Using LDA in PySCF, the strain along [111] under uniaxial stress was adjusted from run to run to bring the minimum direct gap of AlAs (zinc blende) to 1.65 eV, within 0.01 eV. Structures were taken as relaxed with PBE prior to the calculations reported here. The available settings are limited to -3, -2, -1 and 0 %.

The first run, at 0 %, gives 1.67 eV.

The first run used a setting at one end of the available range, and its value was too high. Only settings on one side therefore remain, and the next is -1 %, which gives 1.65 eV. This meets the target within the tolerance, and the search finished after two runs.